To find which of 12 crystals of space group C222 has a minimum direct gap of 5.17 eV within 0.20 eV, I calculated the minimum direct gap for one candidate at a time with HSE06 in VASP. Before these calculations, the structures had been relaxed with a different method, PBE.

For each candidate the mean atomic mass is already available:

```json
[
  {"candidate": "ZrSi3O8", "mean atomic mass (u)": 25},
  {"candidate": "ZrHfTi2O8", "mean atomic mass (u)": 41},
  {"candidate": "Ti2CO6", "mean atomic mass (u)": 23},
  {"candidate": "Ti2SnO6", "mean atomic mass (u)": 34},
  {"candidate": "HfSi2O6", "mean atomic mass (u)": 37},
  {"candidate": "TiSn3O8", "mean atomic mass (u)": 44},
  {"candidate": "ZrGe3O8", "mean atomic mass (u)": 36},
  {"candidate": "Hf3TiO8", "mean atomic mass (u)": 59},
  {"candidate": "AlGaIn4As6", "mean atomic mass (u)": 84},
  {"candidate": "W2MoSi6", "mean atomic mass (u)": 70},
  {"candidate": "GeC2O6", "mean atomic mass (u)": 21},
  {"candidate": "Zr2GeO6", "mean atomic mass (u)": 39}
]
```

Among crystals of space group C222, a higher mean atomic mass has mostly gone together with a smaller minimum direct gap in earlier results, and we can use that to pick candidates.

First up is TiSn3O8, with a minimum direct gap of 4.04 eV. The result is below the target, so I moved to a crystal with a lower mean atomic mass, namely Ti2SnO6 (34 u). That gives 5.06 eV. So this crystal is the one, found after two runs.